Which of 14 crystals of space group Amm2 that contain antimony has a mean nearest-neighbour distance of 2.956 Å, within 0.030 Å? The mean nearest-neighbour distance is calculated with PBEsol in GPAW, one candidate at a time. The table lists the known mean atomic mass of every candidate.

\begin{tabular}{lr}
\hline
candidate & mean atomic mass (u) \\
\hline
Ca2InSb & 79.2 \\
NbSn2SbO6 & 54.8 \\
CuSbS2 & 62.4 \\
AlGaIn2Sb3As & 95.8 \\
Cu6BiSbTe8 & 108.3 \\
Ga4In4SbAs7 & 86.5 \\
Ca2SnSb & 80.2 \\
GaIn3Sb4 & 112.7 \\
Ga3InSbAs3 & 83.8 \\
Ga4SbAs3 & 78.2 \\
Ca2GaSb & 67.9 \\
AlGa3SbAs3 & 72.8 \\
Al2In2SbP3 & 62.3 \\
Au4SiSnSb4 & 142.2 \\
\hline
\end{tabular}

Earlier results for crystals of space group Amm2 that contain antimony show that those with a higher mean atomic mass mostly have a larger mean nearest-neighbour distance. This guides the choice.

For Ca2InSb, the first candidate, the mean nearest-neighbour distance is 3.083 Å. This is above the target. A candidate with a lower mean atomic mass should help, and Ca2GaSb has one, at 67.9 u. Its result is 2.956 Å. This is the crystal that was looked for, and the search ends.